Identifying a crystal with a required Young's modulus among crystals that contain antimony

This section describes a search among 10 crystals that contain antimony for a Young's modulus of 78 GPa (tolerance 2 GPa). Candidates were calculated sequentially with optB88-vdW in CP2K. The mean nearest-neighbour distance of each candidate, as known from earlier calculations, is listed in the table below.

| candidate | structure | mean nearest-neighbour distance (Å) |
|---|---|---|
| Ba3SrSb2 | Immm | 3.5590 |
| AlIn2Sb2As | I-4m2 | 2.7131 |
| BiSbTeSe2 | R3m | 2.9725 |
| AlGa3Sb3P | R3m | 2.5473 |
| AlGaSbP | Pmm2 | 2.4960 |
| ZnGeSbP | I2_12_12_1 | 2.4942 |
| SnBiSbTe4 | R3m | 3.1537 |
| Al6Sb3As2P | Cm | 2.5012 |
| AlInSbAs | P3m1 | 2.5927 |
| Ca6BiSbN2 | Fm-3m | 2.6456 |

For crystals that contain antimony, earlier calculations indicate that the Young's modulus is mostly lower where the mean nearest-neighbour distance is larger. This relation informed the order in which candidates were examined.

We began with AlGaSbP, obtaining a Young's modulus of 93 GPa. Since the result is too high, a candidate with a larger mean nearest-neighbour distance was selected, namely AlIn2Sb2As (2.7131 Å), which gives 58 GPa. Joining the last two points by a straight line suggests a mean nearest-neighbour distance of roughly 2.5890 Å. We therefore calculated AlInSbAs (2.5927 Å), the closest of those left, obtaining 64 GPa. This is too low, so a crystal with a smaller mean nearest-neighbour distance was chosen next: Al6Sb3As2P, with a mean nearest-neighbour distance of 2.5012 Å. It gives 89 GPa. The last two results, connected by a straight line, point to a mean nearest-neighbour distance of around 2.5415 Å. Of those remaining, AlGa3Sb3P lies nearest at 2.5473 Å and yields 78 GPa. The search thus ends with this crystal, whose value agrees with the target of 78 GPa within the tolerance.